At which biaxial strain in its plane does the maximum zone-centre phonon frequency without LO shift of InSbTe2Se (single layer) come to 180.2 cm⁻¹, within a tolerance of 1.0 cm⁻¹? To answer this, a series of PET-MAD-S 1.6+D3(BJ) calculations was run in UPET. Calculations are available only at 0, +1.5, +3 and +6 %, so the answer can be given only in terms of these settings.

The search begins at 0 %, where the calculation yields 187.0 cm⁻¹.

With the first run at one end of the range producing a value that was too high, only settings lying on one side were left to examine. Of these, +3 % came next, and the result was 173.8 cm⁻¹.

From a straight line through the last two results, the target should be reached at about +1.5 %, and the run at the nearest available setting, +1.5 %, yields 180.1 cm⁻¹.

The result is thus within the tolerance, which concludes the search after three runs.